Tuning the strain normal to the plane of HfN (zinc blende) through the biaxial strain in the (001) plane

The question was at which biaxial strain in the (001) plane the strain normal to the plane of HfN (zinc blende) reached −1.34 %, within 0.30 %. We answered it with PET-MAD-S 1.6 calculations in UPET. Runs were possible only at -2.4, -1.2, +1.2 and +2.4 %.

The first run was at +2.4 %. It gave −2.71 %. The current value was too low. The next step followed from the fact that a crystal that is stretched in a plane usually gets thinner across it. We chose −1.2 %. It gave 1.37 %.

A linear estimate put the target at about +1.2 %. The next run used +1.2 %, the nearest setting. Result: −1.39 %. That fell within the tolerance. No further run was needed.